Candidates: 10 crystals that contain gallium. The elastic constant C13 of each is calculated in turn with SevenNet-0 in SevenNet until one reaches 25.98 GPa within 3.00 GPa. For each candidate, formation energy is already available from earlier calculations:

```
candidate,formation energy (eV/atom)
V3Ga3N8 (P-6),-0.46
Ga4InN5 (R3m),-0.35
ScGaO3 (R32),-2.68
GaBP2 (P3m1),-0.19
Ga5InSb6 (R3),-0.13
Sc2AlGa2N5 (R3m),-1.03
Li2GaBC2 (P-6m2),0.30
Ga3CoCu (P3m1),-0.22
Sc2AlGa3In2O12 (R3),-2.33
LiGaSn2O6 (R3),-1.75
```

Among crystals that contain gallium, formation energy and elastic constant C13 mostly move in opposite directions in earlier results: a higher formation energy goes with a lower elastic constant C13. The search uses this. Starting with GaBP2, the calculated elastic constant C13 is 72.35 GPa. The last value is too high. Moving to a higher formation energy, the next candidate is Li2GaBC2, with 0.30 eV/atom. It gives 16.35 GPa. A straight line through the last two results places the target at a formation energy of about 0.22 eV/atom. Of the remaining candidates, Ga5InSb6 is nearest, at −0.13 eV/atom, and gives 27.17 GPa. This crystal is the one sought. The search is complete.